The task: among 12 crystals that contain fluorine, find one whose minimum direct gap is 8.012 eV, within 0.300 eV. We run rSCAN in VASP 6.6.1 for one crystal at a time.

Earlier calculations give the volume per atom of each candidate. Here they are.

```
candidate     structure  volume per atom (Å³)
Rb2NaInF6         Fm-3m                  16.0
MgF2             rutile                  10.7
LiPF4             P-43m                  13.1
AgHF2              R-3m                  13.8
ZnF2             rutile                  11.5
Cd2HgF6           P-3m1                  13.5
NbO2F            P4/mmm                  15.1
LiAlF4            P-43m                  11.4
HfNF       half-Heusler                  11.1
CaF2           fluorite                  13.4
Mg2ScSe3F         P-6m2                  18.3
ZrNF       half-Heusler                  11.5
```

Among crystals that contain fluorine, a larger volume per atom mostly goes with a smaller minimum direct gap, according to earlier results. That helps us pick the next candidate.

1. We begin with AgHF2 and get 1.907 eV.
2. Too low. The next candidate should have a smaller volume per atom. We choose MgF2, whose volume per atom is 10.7 Å³, and get 8.093 eV.

This is the crystal we were looking for.